The aim is to find the number of layers at which InS (P6_3/mmc) has an ionisation energy of 6.114 eV, to within 0.030 eV. Calculations were carried out with LDA in SIESTA. The crystal structures used here had previously been relaxed with PBE+D3(BJ). Only the following settings can be computed: 1, 2, 3 and 4 layers.

A first calculation at 1 layer gives a value of 6.537 eV. The value from the first run, taken at an end of the range, was too high. Since the search cannot go further in that direction, it proceeds to 3 layers, where the value is 6.108 eV. As this lies within the tolerance around the target value, 6.114 eV, the search stops here after two runs.